# Finding the pressure that gives InCuC2O6 (R-3) the wanted lattice parameter a

The question is at which pressure the lattice parameter a of InCuC2O6 (R-3) reaches 4.7693 Å, within 0.0020 Å. I answered it with PBEsol calculations in the unnamed code. The runs are limited to 0, 1.5, 3 and 4.5 GPa.

The first run, at 4.5 GPa, gives 4.7488 Å. Right now the value is too low. Since pressure usually shortens the lattice parameters, I moved to 3 GPa. The value there is 4.7591 Å. The linear estimate from the last two runs is about 1.5 GPa. I used 1.5 GPa, the closest setting, and got 4.7705 Å. That result meets the target within the tolerance. No further runs are needed.